Y2PF3 (Cmmm): finding the pressure that gives a chosen band gap

At which pressure does the band gap of Y2PF3 (Cmmm) come to 0.722 eV, within 0.008 eV? I answered this with PBEsol calculations in SIESTA 5.4.2. The available settings are 0, 2, 4 and 6 GPa. No runs are possible between or beyond these values.

My first run was at 0 GPa. It gave 0.762 eV. Starting from the extreme setting gave a result above the target, so there was only one direction left to go. I moved to 4 GPa, and the result was 0.665 eV. The last two runs put the target at about 1.6 GPa on a straight line. At 2 GPa, the nearest available setting, I got 0.717 eV. Since this lies within the tolerance, no further runs were needed. The search took three runs in total.